The question for CsGaSeO (Pmm2) is at which pressure its mean nearest-neighbour distance reaches 2.2586 Å, within 0.0030 Å. We answer it with SevenNet-l3i5 calculations in SevenNet 0.13.0. We can run the calculations at 0, 1, 2 and 4 GPa and at no other settings.

The first run, at 2 GPa, gives 2.2803 Å. So far the result is too high. We know that pressure usually brings the atoms closer together, so that points to 4 GPa as the next setting. It gives 2.2568 Å. That result is within the tolerance, which wraps up the search after two runs.